The question is which of 8 crystals of space group P6_3/mmc that contain nitrogen has a density of 12.0 g/cm³, to within 0.2 g/cm³. The density is calculated for one candidate at a time with SIESTA 5.4.2 at the PBE level.

The candidates, together with their mean atomic mass, already known, are set out below.

```
candidate  mean atomic mass (u)
HfMo2N3                    68.7
WN                         98.9
WMoN2                      77.0
ZrMoN2                     53.8
CrMoN2                     44.0
MoN                        55.0
Li3N                        8.7
LuN                        94.5
```

Earlier results for crystals of space group P6_3/mmc that contain nitrogen show that those with a higher mean atomic mass mostly have a higher density, and this guides the choice of candidate. The first candidate is Li3N, whose density comes out at 1.6 g/cm³. To raise the result, a candidate with a higher mean atomic mass is needed, and LuN (94.5 u) is calculated next, giving 9.8 g/cm³. Being too low, the result points towards a higher mean atomic mass. The choice falls on WN (98.9 u), which gives 15.9 g/cm³. With three runs completed, the search has to be left unresolved. Its guiding rule and the results to date would place the mean atomic mass of the wanted crystal between 94.5 u and 98.9 u, a window that none of the candidates not yet tried occupies. The nearest approach was LuN's 9.8 g/cm³.